Using PET-OMat-S in UPET 0.3.1, we go through 12 crystals that contain indium one at a time, looking for an elastic constant C44 of 21.88 GPa within 1.00 GPa. Earlier calculations give us the mean nearest-neighbour distance of every candidate, listed below.

| candidate | structure | mean nearest-neighbour distance (Å) |
|---|---|---|
| In2Co3 | R-3m | 2.5429 |
| Al4InSb2As3 | R3m | 2.5635 |
| GaInSb2 | P-4m2 | 2.7544 |
| KIn2AsC | P4mm | 2.5505 |
| In6SbAs5 | P3m1 | 2.6922 |
| In2NiSn | P4/mmm | 2.8693 |
| In4SbAs2P | P-42m | 2.6675 |
| Ga5InAs6 | P3m1 | 2.5019 |
| In3Pd3Sn2 | R3m | 2.8151 |
| In2Ni | I4/mcm | 2.7340 |
| AlIn2N3 | P3m1 | 2.0352 |
| In2Ni3 | R-3m | 2.5967 |

Earlier results for crystals that contain indium show that those with a larger mean nearest-neighbour distance mostly have a lower elastic constant C44. We use this to guide the choice. Our first calculation, for In2Co3, gives 31.68 GPa. The value is too high. Going to a larger mean nearest-neighbour distance, the next candidate is In6SbAs5 at 2.6922 Å, giving 21.06 GPa. This crystal meets the target, and we stop after two runs.